For Mg2SiO4 (I4/mmm), the aim is to find the pressure at which the lattice parameter c becomes 10.63 Å, within 0.01 Å. This was done with PBE+D3(BJ), using VASP 6.6.1. I should say that runs are possible at 0, 2.5, 5 and 10 GPa and at nothing in between.

At 0 GPa, the first calculation gave 10.66 Å. Up to now the value is too high. It is known that pressure usually shortens the lattice parameters. Following that, the search moves on to 2.5 GPa, where the result is 10.63 Å. This result is close enough to 10.63 Å, so no further runs are needed. The search took two runs in total.